Using mBEEF in VASP 6.6.1, the share of As replaced by Sb was adjusted from run to run to bring the band gap of MgGeAs2 (I-42d) to 1.30 eV, within 0.03 eV. All structures were relaxed with HSE06 in an earlier step, and were not relaxed again for these calculations. The available settings are limited to 0, 25, 50, 75 and 100 %.

At 75 %, the starting point, the result is 0.75 eV. Being too low, the first result leaves the direction open. A second run at 100 % returns 0.68 eV.

As the step went in the wrong direction, 25 % is tried instead, with a result of 1.01 eV. The change was in the right sense but insufficient, so 0 % is tried, with a result of 1.29 eV. This meets the target within the tolerance, and the search finished after four runs.

The table below lists every run described above, in the order in which they were carried out.

| share replaced (%) | band gap (eV) |
|---|---|
| 75 | 0.75 |
| 100 | 0.68 |
| 25 | 1.01 |
| 0 | 1.29 |